To find which of 16 crystals that contain magnesium reaches a band gap of 2.060 eV (within 0.200 eV), I calculated candidates one after the other using MS2 in GPAW. All structures had been relaxed beforehand with PBE. The table gives the mean atomic mass, known beforehand, for each candidate.

| candidate | mean atomic mass (u) |
|---|---|
| MgAu2SnSe4 (C2/m) | 107 |
| MgHgO2 (P3m1) | 64 |
| MgIn3 (P4/mmm) | 92 |
| MgZnSiSnO6 (R3) | 33 |
| MgZnO2 (P-4m2) | 30 |
| Mg2ZnS3 (P3m1) | 35 |
| Mg3Zn2CdSe6 (P3m1) | 66 |
| MgZnCdTe3 (P3m1) | 97 |
| MgO (rock salt) | 20 |
| SrMgCl4 (R-3m) | 42 |
| MgZnSiGeO6 (R3) | 29 |
| MgZnSeS (P3m1) | 50 |
| KMg2Zn2AsO3 (Amm2) | 38 |
| MgSc2Si2 (P4mm) | 34 |
| Mg2ZnS3 (Immm) | 35 |
| KMgF3 (cubic perovskite) | 24 |

The guide here was a trend from earlier results for crystals that contain magnesium, in which a higher mean atomic mass mostly comes with a smaller band gap.

Starting with SrMgCl4, I got a band gap of 4.460 eV. With the result too high, Mg3Zn2CdSe6 came next because of its higher mean atomic mass (66 u). It gave 1.605 eV. Drawing a straight line through the last two points suggests a mean atomic mass of roughly 62 u. The closest remaining candidate is MgHgO2, at 64 u, which gave 0.000 eV. Contrary to the rule of thumb, MgHgO2 ended up further from the target, so other things besides the mean atomic mass matter too. Since the result was too low, I moved to a crystal with a lower mean atomic mass, MgZnSeS (50 u), and got 1.952 eV. Since this is within the tolerance, this crystal is the answer, found after four runs.